The effective hole mass of 10 crystals of three elements is calculated one candidate at a time, with PBE in GPAW, until one comes within 0.080 mₑ of 0.336 mₑ. The candidates and their band gaps, taken from earlier calculations, are as follows.

```
candidate	structure	band gap (eV)
SnPb3F10	Pmmm	2.299
BaSr3O4	Pm-3m	2.571
Rb3I2Br	P-3m1	3.732
Al5Sb2As3	Imm2	0.847
Ge5Te4S	Cm	0.580
AlGa7As8	Cm	0.313
Ge2SiN4	R3m	1.912
Hf3GeO8	Pmmm	1.460
MgSnO3	R32	2.233
Al2TlP3	I-4m2	1.073
```

In selecting candidates, use was made of the observation that crystals of three elements with a larger band gap mostly have a larger effective hole mass, according to earlier results.

The first candidate is Ge2SiN4, with a calculated effective hole mass of 0.697 mₑ. This result is too high, so a crystal with a smaller band gap is taken next: Hf3GeO8, with 1.460 eV. It gives 2.126 mₑ. Contrary to the rule of thumb, Hf3GeO8 gives a value further from the target. The band gap is therefore not the sole factor, and the search goes on. Since the result is too high, AlGa7As8 is chosen next for its smaller band gap of 0.313 eV. Its calculated value is 0.056 mₑ. A linear estimate from the last two results places the target near a band gap of 0.468 eV. The closest remaining candidate is Ge5Te4S (0.580 eV), which gives 0.257 mₑ. This crystal is therefore the one sought.